We search 12 crystals of space group Pm-3m for a mean nearest-neighbour distance of 2.687 Å within 0.030 Å, running r2SCAN+D4 in VASP 6.6.1 for one candidate after another. Known values of the mean atomic mass for the candidates:

```json
[
  {"candidate": "S", "mean atomic mass (u)": 32.1},
  {"candidate": "Na3TeF", "mean atomic mass (u)": 43.1},
  {"candidate": "Rb3TeF", "mean atomic mass (u)": 80.6},
  {"candidate": "Si", "mean atomic mass (u)": 28.1},
  {"candidate": "As", "mean atomic mass (u)": 74.9},
  {"candidate": "Sb", "mean atomic mass (u)": 121.8},
  {"candidate": "K4ICl3", "mean atomic mass (u)": 48.7},
  {"candidate": "BaMg3O4", "mean atomic mass (u)": 34.3},
  {"candidate": "In", "mean atomic mass (u)": 114.8},
  {"candidate": "Se", "mean atomic mass (u)": 79.0},
  {"candidate": "Ba3MgO4", "mean atomic mass (u)": 62.5},
  {"candidate": "Bi", "mean atomic mass (u)": 209.0}
]
```

For crystals of space group Pm-3m, earlier results link a higher mean atomic mass to a larger mean nearest-neighbour distance in most cases. This trend guides which candidate is tried next.

Starting with In, we obtain a mean nearest-neighbour distance of 3.032 Å.

Since the value is too high, we choose Ba3MgO4, whose mean atomic mass is lower at 62.5 u. The result is 2.670 Å.

This crystal matches the target of 2.687 Å, and the search ends after two runs.